The task is to find the biaxial strain in the (111) plane at which the mean nearest-neighbour distance of V3Si (Pm-3n) reaches 2.389 Å, within 0.002 Å. PET-OMat-S calculations in UPET provide the answer. The setup permits calculations at -3, -2, -1 and 0 % and at no other settings.

At 0 %, the first run yields 2.420 Å.

The current result is too high, and stretching a crystal usually moves its atoms apart. The search therefore tries −2 % next and obtains 2.398 Å.

A linear estimate from the last two results points to roughly −2.8 %, so the next run goes to −3 %, the closest available setting, and returns 2.388 Å.

That meets the target of 2.389 Å within the tolerance, and the search stops.

The runs described above appear below in chronological order.

<table>
<tr><th>strain (%)</th><th>mean nearest-neighbour distance (Å)</th></tr>
<tr><td>0</td><td>2.420</td></tr>
<tr><td>−2</td><td>2.398</td></tr>
<tr><td>−3</td><td>2.388</td></tr>
</table>